Which biaxial strain in the (100) plane gives SiSe2 (Ibam) a minimum direct gap of 2.844 eV, within 0.006 eV? This is determined with HSE06@PBE in GPAW. The crystal structures had been relaxed with r2SCAN+D3(BJ) before these calculations. No settings other than -0.5, 0, +0.5 and +1 % are available for runs.

First run at 0 %: 2.862 eV. This is too high, and one run does not show which way to go. A second run at +1 % gives 2.926 eV. Taking the last two runs as a straight line, the target falls at about -0.28 %. The closest setting available, -0.5 %, yields 2.830 eV. No available setting gives 2.844 eV within the tolerance. It falls between the results for -0.5 % and 0 %, and the closer of these is -0.5 %, with 2.830 eV. Linear interpolation suggests about -0.28 %.